### The effective hole mass of crystals of three elements and the search for a target value

The aim is to find which of 10 crystals of three elements has an effective hole mass of 0.200 mₑ, within 0.030 mₑ. The effective hole mass is calculated for one candidate at a time, with HSE06 in VASP.

The table below lists the band gap for each candidate. The values come from earlier calculations.

```json
[
  {"candidate": "AlAgTe2", "structure": "I-42d", "band gap (eV)": 2.1},
  {"candidate": "GaIn6P7", "structure": "R3", "band gap (eV)": 1.6},
  {"candidate": "ZnSnAs2", "structure": "I-42d", "band gap (eV)": 0.7},
  {"candidate": "CsNa2P", "structure": "Heusler", "band gap (eV)": 1.6},
  {"candidate": "CdSiP2", "structure": "I-42d", "band gap (eV)": 2.0},
  {"candidate": "SrMgO2", "structure": "P4/mmm", "band gap (eV)": 3.4},
  {"candidate": "HgPbTe2", "structure": "P-4m2", "band gap (eV)": 0.5},
  {"candidate": "MgZn3Se4", "structure": "P-4m2", "band gap (eV)": 2.6},
  {"candidate": "YCuS2", "structure": "R-3m", "band gap (eV)": 3.1},
  {"candidate": "YVO4", "structure": "I4_1/amd", "band gap (eV)": 4.6}
]
```

Earlier results for crystals of three elements show that those with a larger band gap mostly have a larger effective hole mass. This guides the choice of candidates.

The first candidate, MgZn3Se4, gives 0.351 mₑ.

Since the result lies above the target, a crystal with a smaller band gap is taken next: CdSiP2, at 2.0 eV, which gives 0.302 mₑ.

A straight line through the last two results puts the target at a band gap of about 0.8 eV. Of the crystals left, ZnSnAs2 comes nearest (0.7 eV) and gives 0.099 mₑ.

A result that is too low calls for a larger band gap. The candidate GaIn6P7 has 1.6 eV. It yields 0.191 mₑ.

The result meets the target of 0.200 mₑ within the tolerance. This crystal is the one sought, and the search ends after four runs.